**Finding the biaxial strain in the (100) plane that gives Sc5InN6 (C2/m) a chosen minimum direct gap**

The target is a minimum direct gap of 1.238 eV for Sc5InN6 (C2/m), within 0.007 eV. The setting to vary is the biaxial strain in the (100) plane. Each run uses PBEsol in Quantum ESPRESSO 7.5. The search is limited to the settings -1, -0.5, 0, +0.5 and +1 %.

At −0.5 %, the first run yields 1.139 eV. The value is too low. With one run, the direction is unclear. We add a run at 0 %, with result 1.173 eV. A straight line through the last two runs reaches the target at about +0.96 %. The nearest available setting is +1 %. It gives 1.239 eV. The result is close enough to 1.238 eV. No further run is needed.

Each run described above appears once in the next table. The rows follow the order of the calculations.

```
strain (%),minimum direct gap (eV)
-0.5,1.139
0,1.173
1,1.239
```